Target: a Fermi velocity of 4.1 ×10⁵ m/s, within 0.1 ×10⁵ m/s, among 10 crystals of space group P3m1 that contain ruthenium. Each candidate is calculated separately with PBE in FLEUR MaX-R8.1. These runs start from structures that PBEsol had already relaxed. The candidates, with their mean atomic mass, which is known already:

```
candidate	mean atomic mass (u)
RuMoSiC	59
CuAgIrRu	116
HfRuN	98
NiIr2Ru	136
NiRh2Ru	91
Co2NiRu	69
CoCuRu	75
AlCuIrRu	96
HfRuN2	77
CuPtIrRu	138
```

Earlier results for crystals of space group P3m1 that contain ruthenium show that those with a higher mean atomic mass mostly have a higher Fermi velocity as well. That guides which candidate to try.

I started with NiIr2Ru, which gives a Fermi velocity of 3.6 ×10⁵ m/s.

The result is below the target, so the next candidate should have a higher mean atomic mass. CuPtIrRu has 138 u and comes out at 4.1 ×10⁵ m/s.

This crystal fits the target of 4.1 ×10⁵ m/s. The search ends here.